Among 10 crystals that contain germanium, I looked for one with a volume per atom of 24.671 Å³, within 0.500 Å³. I calculated the volume per atom with revTPSS in VASP 6.6.1, one candidate at a time.

The table below gives the known mean atomic mass of every candidate.

```
candidate   structure  mean atomic mass (u)
TiGe2SnO6      P4/mmm                  40.8
Ge3As4          P-43m                  73.9
TiGe4SnO12         C2                  36.1
SiGe4Sn5           Cm                  91.2
SiGe3O8          P2/m                  31.2
GeSnO4          I-4m2                  42.6
SrCuAgGe2       I-4m2                  80.9
CaGe2          I4/mmm                  61.8
Si2GeSn          P3m1                  61.9
Si5Ge3          P-43m                  44.8
```

I chose candidates using a trend from earlier results for crystals that contain germanium. Within this group, a higher mean atomic mass is mostly accompanied by a larger volume per atom. The first candidate was Si5Ge3. Its volume per atom came out as 21.154 Å³. To bring the value up, I turned to a crystal with a higher mean atomic mass. That was Si2GeSn, at 61.9 u, which gave 24.391 Å³. The value is close enough to 24.671 Å³, so this crystal is the one I wanted, found after two runs.